# Screening crystals of space group Cmmm that contain boron for a given density

We have 15 crystals of space group Cmmm that contain boron and want one with a density of 6.772 g/cm³, give or take 0.200 g/cm³. The density is calculated with PBE, using VASP, for one crystal at a time. We do know one thing in advance: the mean atomic mass of each candidate, listed below.

<table>
<tr><th>candidate</th><th>mean atomic mass (u)</th></tr>
<tr><td>CdFe4PbB4</td><td>58.6</td></tr>
<tr><td>Mn2AlB2</td><td>31.7</td></tr>
<tr><td>Mg2TiB6</td><td>17.9</td></tr>
<tr><td>ZrTi2NbB8</td><td>30.5</td></tr>
<tr><td>CdCo4PbB4</td><td>59.9</td></tr>
<tr><td>LuMg2B6</td><td>32.0</td></tr>
<tr><td>Cr2AlB2</td><td>30.5</td></tr>
<tr><td>Sc2InBN4</td><td>33.9</td></tr>
<tr><td>CdOs4PbB4</td><td>112.4</td></tr>
<tr><td>Mn2InB2</td><td>49.3</td></tr>
<tr><td>Mg3FeB8</td><td>17.9</td></tr>
<tr><td>AlFe2B2</td><td>32.1</td></tr>
<tr><td>AlCu2B2</td><td>35.1</td></tr>
<tr><td>V2InB2</td><td>47.7</td></tr>
<tr><td>ZrTiNb2B8</td><td>34.3</td></tr>
</table>

Earlier results for crystals of space group Cmmm that contain boron show that those with a higher mean atomic mass mostly have a higher density. We use this to guide the choice. We begin with Mn2InB2, which gives 7.753 g/cm³. That is too high, so we turn to a crystal with a lower mean atomic mass: AlCu2B2, with 35.1 u. It gives 5.429 g/cm³. The linear estimate gives a mean atomic mass of about 43.3 u. The nearest candidate left is V2InB2, whose mean atomic mass is 47.7 u, and its result is 6.771 g/cm³. This crystal meets the target of 6.772 g/cm³ within the tolerance, so it is the one we were looking for. The search took three runs.